### Which of the crystals of space group Amm2 reaches a target density of states near the Fermi level

To identify which of 12 crystals of space group Amm2 has a density of states near the Fermi level of 0.48 states/eV per atom within 0.01 states/eV per atom, we calculate the candidates one at a time with PBEsol in CP2K 2026.2. Before these calculations, the crystal structures are relaxed with PBE.

The following table gives the mean atomic mass of each candidate, available before the search.

```
candidate    mean atomic mass (u)
W4MoN5                         90
BaSrRu2O6                      52
CoCuC2                         37
Ca2ZnPt                        85
NbWSi2Ge2                      80
Y2Re4SiGeC2                   105
TiWSi4                         57
TiMoSi4                        43
TiVSi4                         35
NbWMoC3                        68
ZrTiFe2H2                      42
TiTaSi4                        57
```

Earlier results for crystals of space group Amm2 show that those with a higher mean atomic mass mostly have a lower density of states near the Fermi level, and this trend guides the choice among the candidates. A first calculation for Ca2ZnPt gives 0.56 states/eV per atom. This is too high, so we turn to a crystal with a higher mean atomic mass: Y2Re4SiGeC2, with 105 u, gives 0.48 states/eV per atom. This meets the target: Y2Re4SiGeC2 gives 0.48 states/eV per atom, and the search takes two runs.